The question here is which pressure brings the mean nearest-neighbour distance of AlRu3W3Si2 (P-62m) to 2.4634 Å within 0.0008 Å. It is answered with PBE calculations in VASP. The choice is limited to 0, 2, 4 and 8 GPa, because runs were possible only at these settings.

The first run, at 0 GPa, gives 2.4657 Å. Up to this point the value was too high. It is known that pressure usually brings the atoms closer together, so the search moved to 4 GPa and obtained 2.4561 Å. The target lies between the results at 0 GPa and 4 GPa, so the next run is at 2 GPa, between them. It gives 2.4616 Å. No available setting meets the target. The results for 0 GPa and 2 GPa enclose 2.4634 Å, yet both lie outside the tolerance. Of these, 2 GPa comes closest with 2.4616 Å. Interpolating in a straight line gives about 1.1 GPa for the setting that would match.